## Screening crystals that contain silicon for a chosen longitudinal speed of sound

We have 10 crystals that contain silicon, and we want the one whose longitudinal speed of sound comes to 4.60 km/s, give or take 0.20 km/s. Each candidate gets its own PBE calculation in VASP.

For every candidate we already know the mean atomic mass, listed below.

```
candidate          mean atomic mass (u)
Mg4SiSnO8 (C2/m)                  26.57
HfTiSiGe (Pmma)                   81.77
FeSi2 (P4/mmm)                    37.34
Pt4SiGe (Cmmm)                   146.84
BaMg4Si3 (P4/mmm)                 39.85
BeCdSi2P4 (I-4)                   37.69
Zr2SiSnO8 (I-4m2)                 38.10
Si9Ge (I-4)                       32.54
NbSiC2 (P-4m2)                    36.25
Ti2Si3C5 (R3m)                    24.00
```

Earlier results for crystals that contain silicon show that those with a higher mean atomic mass mostly have a lower longitudinal speed of sound, and we use this to guide the choice.

1. The first candidate is Zr2SiSnO8, which gives 7.28 km/s.
2. The result exceeds the target. The next choice, HfTiSiGe, has a higher mean atomic mass of 81.77 u and gives 4.48 km/s.

That matches the target of 4.60 km/s, and we can stop after two runs.